The aim is to find the biaxial strain in its plane at which PtSnSe4 (single layer) has a mean nearest-neighbour distance of 2.5436 Å, within 0.0007 Å. Method: PET-OMAD-S in UPET. Calculations can be done at 0, +0.5, +1 and +2 % and at no other setting.

The first run, at 0 %, gives 2.5372 Å. The current value is too low. It is known that stretching a crystal usually moves its atoms apart. This points to +1 %, and the run there gives 2.5438 Å. Close enough to the target. Search finished after two runs.